Target: a minimum direct gap of 3.795 eV for ZnWO4 (single layer), to within 0.010 eV. Variable: biaxial strain in its plane. Calculations: PBEsol, CP2K 2026.2. Calculations are available only at -1, 0, +1 and +2 %.

Run 1: 0 %, result 3.711 eV. Too low, and with a single point the direction is undetermined. A second run at +2 % yields 3.579 eV. A straight line through the last two results puts the target near -1.3 %. At -1 %, the nearest setting available, the value is 3.789 eV. This satisfies the tolerance for the target value 3.795 eV, and the search ends after three runs.